We seek the strain along [111] under uniaxial stress at which Ge (diamond) has a mean nearest-neighbour distance of 2.459 Å, within 0.002 Å. The answer comes from PBEsol calculations in GPAW. Only the settings -1.6, -0.8, 0, +0.8 and +1.6 % are available for runs.

At +1.6 %, the first run yields 2.467 Å.
The current result is too high. Because stretching a crystal usually moves its atoms apart, the search turned to 0 %, which gave 2.463 Å.
The last two runs define a straight line. It meets the target near -1.60 %. The nearest setting we can use is -1.6 %, which gives 2.442 Å.
The results at -1.6 % and 0 % lie on either side of the target. The next setting, -0.8 %, lies between them. It gives 2.452 Å.
Two neighbouring settings, -0.8 % and 0 %, bracket the target of 2.459 Å. Their results both fall outside the tolerance. No other settings lie between them. The best is 0 %, with 2.463 Å. Interpolating in a straight line gives about -0.29 %.